We look for a crystal with a band gap of 0.7 eV, allowing 0.1 eV. There are 12 candidates, all crystals that contain indium. The calculations use PBEsol in SIESTA, one candidate at a time. The geometries used here were relaxed with another method, PBE.

Each candidate's mean atomic mass is known in advance. It is given below.

| candidate | structure | mean atomic mass (u) |
|---|---|---|
| Zn4GaInO7 | P6_3/mmc | 42.93 |
| Al3InO6 | Cm | 29.18 |
| TiIn3N4 | Pm-3m | 56.04 |
| AlIn2As3 | Imm2 | 80.23 |
| InTe | rock salt | 121.21 |
| ScAl2Ga4InN8 | I-4m2 | 37.79 |
| YInB2N4 | Cm | 35.17 |
| ScZnInO4 | R3m | 41.31 |
| YAl10InN12 | P-1 | 26.73 |
| BaHfInGe2 | Cmmm | 115.18 |
| InFe2Co4Sb | R-3m | 73.00 |
| Sr2InCu3O7 | Pmmm | 45.59 |

Earlier results for crystals that contain indium help here. In these, the band gap is mostly smaller when the mean atomic mass is higher. The calculation for BaHfInGe2 comes first. It gives a band gap of 0.0 eV. This is too low, so we need a lower mean atomic mass. AlIn2As3 has 80.23 u. Its result is 0.2 eV. Too low. Next is InFe2Co4Sb, whose mean atomic mass is lower (73.00 u). The result is 0.0 eV. InFe2Co4Sb went the wrong way, against the rule of thumb. The mean atomic mass alone does not decide the result. We continue. Since the result falls short of the target, TiIn3N4 is chosen next for its lower mean atomic mass of 56.04 u. Its value is 0.0 eV. Below the target. The next candidate, YInB2N4, has a lower mean atomic mass of 35.17 u. It gives 0.7 eV. The result meets 0.7 eV. This is the crystal we sought, found after five runs.